Search over biaxial strain in the (001) plane for a target maximum zone-centre phonon frequency without LO shift in WMoO6 (P4/mmm)

At which biaxial strain in the (001) plane does the maximum zone-centre phonon frequency without LO shift of WMoO6 (P4/mmm) come to 995.39 cm⁻¹, within 6.00 cm⁻¹? We answer this with LDA runs in SIESTA. The setup allows runs at 0, +0.5, +1 and +1.5 % and at no other settings.

We start at 0 % and get 1033.43 cm⁻¹. The value from the first run, at an end of the range, is too high. The search therefore continues on the remaining side with +1 %, and the result is 980.75 cm⁻¹. We fit a straight line to the last two runs, which hits the target near +0.72 %. The run at +0.5 %, closest to that, gives 1008.61 cm⁻¹. The search ends here without a setting that fits. Results for +0.5 % and +1 % lie on either side of 995.39 cm⁻¹, and neither is close enough. Of the two, +0.5 % is closest, giving 1008.61 cm⁻¹. Interpolating linearly between them gives about +0.74 %.